### Adjusting the biaxial strain in the (001) plane to obtain the required density in Cs2NiO2 (I4/mmm)

The aim is to find the biaxial strain in the (001) plane at which the density of Cs2NiO2 (I4/mmm) reaches 4.80 g/cm³, to within 0.01 g/cm³. This is answered with PBEsol calculations in VASP 6.6.1. The set of permitted settings is limited to -2.4, -1.6, -0.8 and 0 %, and any run must use one of these.

The search begins at 0 %, where the value is 4.67 g/cm³.
The value so far is too low. Since stretching a crystal usually lowers its density, the next setting lies on the side this indicates, and −0.8 % gives 4.71 g/cm³.
The last two points, joined by a straight line, meet the target at around −2.60 %. Taking the nearest available setting, −2.4 %, the result is 4.80 g/cm³.
With this the target of 4.80 g/cm³ is met to within tolerance, and no further runs are needed.